So, for Ge (P6_3/mmc): which biaxial strain in the (0001) plane brings its volume per atom to 23.40 Å³, to within 0.06 Å³? We'll work it out with Tersoff, using LAMMPS 22 Jul 2025. We can only run it at 0, +1, +2 and +3 %, so those are the settings to pick from.

At +1 %, the result is 23.00 Å³. We know that stretching a crystal usually gives it more volume. With the current value too low, the sensible next step is +2 %, and that gives 23.37 Å³. That lands inside the tolerance around the target of 23.40 Å³, so we stop.